## Finding the strain along [001] under uniaxial stress that gives PtS (P4_2/mmc) a chosen band gap

For PtS (P4_2/mmc), which strain along [001] under uniaxial stress gives a band gap of 0.31 eV? Within 0.01 eV is close enough. Calculations with optB88-vdW in VASP 6.6.1 will tell. The available settings are -0.5, 0, +0.5 and +1 %. No others can be run.

To begin, we take 0 %. This yields 0.28 eV. The value is below the target. To find out which way to move, we add a run at +0.5 %. This gives 0.25 eV. On a straight line through the last two results, the target lies at about -0.50 %. At -0.5 %, the nearest available setting, we get 0.31 eV. The result falls within the tolerance. No further runs are needed.